The pressure at which Ag (fcc) attains a chosen lattice parameter a

The aim here is to find the pressure at which Ag (fcc) has a lattice parameter a of 4.0212 Å to within 0.0030 Å. We address this with MEAM in LAMMPS 22 Jul 2025. Runs are available at 0, 1.5, 3 and 4.5 GPa and at no other settings.

Beginning at 0 GPa, we find 4.0729 Å. The value so far is too high. Since pressure usually shortens the lattice parameters, the next run moved to 3 GPa, which gave 4.0382 Å. A straight line through the last two runs reaches the target at about 4.5 GPa. The nearest available setting is 4.5 GPa, which gives 4.0226 Å. The result falls within the tolerance, so this setting is the one we keep.